# Finding a wanted minimum direct gap among crystals of three elements

Among 12 crystals of three elements, you look for a minimum direct gap of 3.06 eV, with a tolerance of 0.20 eV. The calculations run one by one in SIESTA with PBEsol.

The table below lists the mean nearest-neighbour distance of each candidate, taken from earlier calculations.

```
candidate	structure	mean nearest-neighbour distance (Å)
HfSn3O8	P-42m	2.05
BAsO4	I-4	1.52
Al3Sb2As	I-4m2	2.59
SrMg2O3	Immm	2.13
SnClF	P4/nmm	2.66
Cd4Se3S	P3m1	2.60
Ge2TeSe	R-3m	2.87
KICl2	R-3m	2.77
Na3YF6	Fm-3m	2.32
Mg3ZnO4	R-3m	2.11
Si5GeN8	Pm	1.75
GaAlP2	Cm	2.37
```

The choice follows a trend from earlier results for crystals of three elements. Where the mean nearest-neighbour distance is larger, the minimum direct gap is mostly smaller.

The search begins with Ge2TeSe. The calculation yields a minimum direct gap of 0.27 eV. Since the value falls short of the target, SrMg2O3 comes next, with a smaller mean nearest-neighbour distance of 2.13 Å. It gives 3.18 eV. SrMg2O3 meets the target with 3.18 eV, after two runs.